Take 14 crystals of two elements. We look for a volume per atom of 20.435 Å³, with a tolerance of 0.900 Å³. We calculate one crystal after another with PW91 in VASP.

We do know the mean atomic mass of every candidate. The table lists it:

```
candidate,structure,mean atomic mass (u)
InP,rock salt,73
BaS,rock salt,85
TiW,Cmmm,116
VN,zinc blende,32
Bi5Sb3,R3m,176
CoPt,CsCl type,127
SiSn5,P-3m1,104
Ni4N,Pm-3m,50
RuMo,P4/mmm,99
Co4N,Pm-3m,50
HfO2,P4_2/nmc,70
Na2F,CdI2 type,22
GaN,wurtzite,42
RuO2,rutile,44
```

We can lean on earlier results for crystals of two elements. In those, the volume per atom is mostly larger where the mean atomic mass is higher. So we pick candidates with that in mind.

Take RuO2 first. It gives 10.654 Å³. Too low. We move to BaS, whose mean atomic mass is higher at 85 u. That gives 33.539 Å³. A linear estimate from the last two points says the mean atomic mass should be about 62 u. The closest remaining candidate is HfO2, with 70 u. Its result is 11.208 Å³. Draw a straight line through the last two results. It puts the target at a mean atomic mass of about 76 u. Of the crystals left, InP comes nearest, at 73 u. It gives 21.281 Å³. This is close enough to 20.435 Å³. So this crystal is the one we wanted.